## Identifying which of the crystals of space group R-3c meets a set minimum direct gap

This search looked for a crystal among 11 crystals of space group R-3c whose minimum direct gap was 4.97 eV to within 0.20 eV. Each candidate was calculated separately with r2SCAN in VASP 6.6.1. Values of mean nearest-neighbour distance for each candidate, taken from earlier calculations, were as follows.

```
candidate  mean nearest-neighbour distance (Å)
TlPbBr3                                  3.056
CaGeO3                                   1.834
LaGaO3                                   2.068
LaYO3                                    2.259
InF3                                     2.083
InBr3                                    2.710
AlBO3                                    1.488
NiCO3                                    1.444
InCl3                                    2.541
MgCO3                                    1.450
KBe2BO3F2                                1.590
```

Among crystals of space group R-3c, a larger mean nearest-neighbour distance had mostly gone with a smaller minimum direct gap in earlier results, and the choice was guided by this.

1. Starting with KBe2BO3F2, the result was 6.98 eV.
2. Being too high, the value called for a crystal with a larger mean nearest-neighbour distance. InF3, at 2.083 Å, was chosen and gave 5.11 eV.

The tolerance was met with this crystal, and the search ended.